Adjustment of biaxial strain in the (001) plane to reach a target density in NiAg2Sn (P4/nmm)

Calculations with PET-OMAD-S in UPET 0.3.1 are used to find the biaxial strain in the (001) plane at which the density of NiAg2Sn (P4/nmm) comes to 10.15 g/cm³, to within 0.01 g/cm³. Calculations are available only at -4.5, -3, -1.5 and 0 %.

A first calculation at 0 % yields 10.11 g/cm³. So far the result is too low. It is known that stretching a crystal usually lowers its density. The search therefore moves to -1.5 %, and the result there is 10.15 g/cm³. This satisfies the tolerance. The search therefore ends, having required two runs in total.